We want to find the share of O replaced by S that brings the volume per atom of AlWO4 (Cmmm) to 10.14 Å³, give or take 0.50 Å³, using r2SCAN in the unnamed code. Runs can be done at 0, 12.5, 62.5, 87.5 and 100 %, but not at any setting in between or beyond.

The first run, at 12.5 %, gives 11.20 Å³. We are above the target, and with only one run we cannot say which way to go. Trying 62.5 % gives 15.38 Å³. That moved away from the target, so we turn around and try 0 %, which gives 9.90 Å³. That meets the target of 10.14 Å³. The search is complete after three runs.